Formation energy search among crystals that contain vanadium

Which of 16 crystals that contain vanadium has a formation energy of -0.797 eV/atom within 0.100 eV/atom? Candidates calculated in turn with PBEsol using VASP. Mean nearest-neighbour distance for each candidate, from earlier calculations:

```json
[
  {"candidate": "TiVW2S8", "structure": "Cmm2", "mean nearest-neighbour distance (Å)": 2.3166},
  {"candidate": "Hf2VRh", "structure": "P4/mmm", "mean nearest-neighbour distance (Å)": 2.7932},
  {"candidate": "BaSrV2O6", "structure": "Fm-3m", "mean nearest-neighbour distance (Å)": 2.0931},
  {"candidate": "VSO", "structure": "Pmn2_1", "mean nearest-neighbour distance (Å)": 1.9698},
  {"candidate": "VW2N3", "structure": "P-6m2", "mean nearest-neighbour distance (Å)": 2.1276},
  {"candidate": "Mg2VBO6", "structure": "R3", "mean nearest-neighbour distance (Å)": 1.6478},
  {"candidate": "V5Ge3", "structure": "I4/mcm", "mean nearest-neighbour distance (Å)": 2.4695},
  {"candidate": "Nb4VN5", "structure": "I4/mmm", "mean nearest-neighbour distance (Å)": 2.1254},
  {"candidate": "NaV2HO6", "structure": "R3", "mean nearest-neighbour distance (Å)": 1.6904},
  {"candidate": "VAu", "structure": "P4/nmm", "mean nearest-neighbour distance (Å)": 2.6398},
  {"candidate": "V3MoSi2", "structure": "Fmm2", "mean nearest-neighbour distance (Å)": 2.4587},
  {"candidate": "TaVSe5", "structure": "I4mm", "mean nearest-neighbour distance (Å)": 2.3335},
  {"candidate": "ZrVCoSi2", "structure": "I-4m2", "mean nearest-neighbour distance (Å)": 2.4410},
  {"candidate": "TaVO5", "structure": "I4mm", "mean nearest-neighbour distance (Å)": 1.7986},
  {"candidate": "YVO3", "structure": "Pnma", "mean nearest-neighbour distance (Å)": 2.0329},
  {"candidate": "V2Zn2O7", "structure": "C2/m", "mean nearest-neighbour distance (Å)": 1.7697}
]
```

Guide for the search: in earlier results for crystals that contain vanadium, formation energy mostly rises with mean nearest-neighbour distance, a larger mean nearest-neighbour distance going with a higher formation energy. Run 1, ZrVCoSi2: formation energy -0.617 eV/atom. Above target. The next candidate, TaVSe5, has a smaller mean nearest-neighbour distance of 2.3335 Å and returns -0.168 eV/atom. TaVSe5 moved the result away from the target, against the rule of thumb. Mean nearest-neighbour distance does not decide alone. Search continues. To bring the value down toward the target, we pick a crystal with a smaller mean nearest-neighbour distance, namely Nb4VN5 with 2.1254 Å. It yields -1.196 eV/atom. A line through the last two points gives mean nearest-neighbour distance near 2.2062 Å. VW2N3, at 2.1276 Å, is nearest. Result -0.708 eV/atom. That meets the target of -0.797 eV/atom, so this crystal is the one looked for. Stopped after four runs.